For MgZn3O4 (P3m1), the biaxial strain in the (11-20) plane is sought at which the in-plane stress equals 3.0 GPa to within 0.4 GPa. The calculations employ optB88-vdW and were run in SIESTA. Calculations can be carried out only at the following settings: -2.4, -1.2, +1.2 and +2.4 %.

The initial run was made at +2.4 % and produced 4.4 GPa.

Because more stretching needs more tensile stress, a value that is too high indicates which side of the range to pursue. The run at +1.2 % was chosen on that basis and yields 2.2 GPa.

Between the neighbouring settings +1.2 % and +2.4 % the result passes the target of 3.0 GPa, yet neither setting lies within the tolerance. The nearest result is that of +1.2 %, namely 2.2 GPa. Interpolating linearly, the target would be reached at roughly +1.6 %.